Here the candidates are 8 crystals with the cubic perovskite structure, and the target is an effective electron mass of 0.170 mₑ within 0.020 mₑ. We compute it with rSCAN in Quantum ESPRESSO 7.5 for one crystal at a time. Keep in mind that the geometries come from an r2SCAN relaxation carried out beforehand.

The band gap of every candidate is already known from previous calculations. The values are collected here:

```
candidate,band gap (eV)
CaHfO3,4.04
BaTiO3,2.27
KZnF3,4.85
RbCdBr3,1.18
CaTiO3,2.45
CsCdBr3,1.13
KTaO3,2.26
SrTiO3,2.36
```

In earlier work on crystals with the cubic perovskite structure, crystals with a larger band gap mostly had a larger effective electron mass. We rely on this trend, within crystals with the cubic perovskite structure, to pick the next candidate. We start with CaHfO3 and obtain 0.498 mₑ. The value exceeds the target, so KTaO3, with a smaller band gap of 2.26 eV, comes next and gives 0.402 mₑ. The value exceeds the target. Next is CsCdBr3, with a smaller band gap, namely 1.13 eV. The calculation gives 0.169 mₑ. We have found the crystal we were looking for, after three runs.